## Search among crystals that contain molybdenum for a target density

The aim is to find, among 9 crystals that contain molybdenum, one with a density of 10.88 g/cm³, within 0.30 g/cm³. Candidates are calculated one at a time with PBEsol in VASP.

The mean atomic mass of each candidate is already known and is listed below.

```
candidate          mean atomic mass (u)
HfNb2MoAs4 (Pmm2)                    95
TiTaMo2 (P4/mmm)                    105
Gd2Mo2O7 (Fd-3m)                     56
HfWMo2N2 (P4mm)                      97
NiMo6Se8 (R-3)                       84
W4MoN5 (P-6m2)                       90
Mo3C (Pnma)                          75
Li4CrMoO8 (Amm2)                     22
Ru2MoSi6 (I4/mmm)                    52
```

For crystals that contain molybdenum, earlier results indicate that the density is mostly higher where the mean atomic mass is higher, which informs the choice of candidate.

Starting with Gd2Mo2O7, the density comes out as 7.54 g/cm³. Since the result is too low, NiMo6Se8 is chosen for its higher mean atomic mass (84 u). It gives 7.41 g/cm³. The result for NiMo6Se8 moved away from the target, against the rule of thumb, so mean atomic mass is not all that counts. The search goes on. TiTaMo2 follows, as its mean atomic mass of 105 u is higher and the last result was too low. The result is 11.02 g/cm³. This matches the target of 10.88 g/cm³ within the tolerance, and after three runs the crystal sought has been found.